Calculations with PBEsol in the unnamed code are used to find a pressure for ZrTiGe2O6 (I4mm). At that setting, the density should equal 5.441 g/cm³ within 0.030 g/cm³. Runs are possible at 0, 5, 10 and 15 GPa, and at no other setting.

The first setting is 0 GPa. It gives 4.785 g/cm³. So far the result is too low. It is known that pressure raises the density. The search therefore moves to 10 GPa. The value there is 5.293 g/cm³. Drawing a straight line through the last two points, we expect the target near 12.9 GPa. The run at 15 GPa, the nearest setting, gives 5.456 g/cm³. The result is close enough to 5.441 g/cm³. The search is complete after three runs.